**Adjusting pressure to obtain a given maximum zone-centre phonon frequency without LO shift for CaCuO2 (P4/mmm)**

Aim: the pressure that brings the maximum zone-centre phonon frequency without LO shift of CaCuO2 (P4/mmm) to 597 cm⁻¹, within 5 cm⁻¹. Method: PBEsol in the unnamed code. The set of settings I can compute is fixed to 0, 5, 10 and 20 GPa, and no other setting can be checked.

The first run, at 10 GPa, gives 659 cm⁻¹. With the value above the target and only one run done, I probe at 5 GPa. The result is 632 cm⁻¹. A straight line through the last two runs reaches the target at about -1.5 GPa. The nearest available setting is 0 GPa, which gives 600 cm⁻¹. This is close enough to 597 cm⁻¹, so no further run is needed.